# Finding the pressure that gives LiBiO3 (R-3c) a target lattice parameter a

Which pressure gives LiBiO3 (R-3c) a lattice parameter a of 5.307 Å, to within 0.005 Å? Runs with PBEsol in the unnamed code settle the question. You can run the calculation only at 0, 2, 4 and 8 GPa.

The search begins at 4 GPa, which gives 5.345 Å.
So far the result is too high. We know that pressure usually shortens the lattice parameters. This tells us which side to search, and the next run uses 8 GPa, which gives 5.304 Å.
The value is within the tolerance, and the search ends after two runs.